This section describes a search: at which biaxial strain in the (001) plane does the volume per atom of Co2C (Pnnm) come to 9.060 Å³, within 0.020 Å³? The calculations were done with PET-OMAD-S, using UPET. Only the settings 0, +1.2, +2.4 and +3.6 % can be computed, and the search is restricted to these values.

We start at 0 % and obtain 8.764 Å³.

The result so far is too low, and stretching a crystal usually gives it more volume. On that basis the search continues with +1.2 %, which returns 8.876 Å³.

Following a straight line through the last two runs leads to roughly +3.2 %. The closest available setting, +3.6 %, yields 9.069 Å³.

With this result inside the tolerance, the search is complete. It took three runs in total.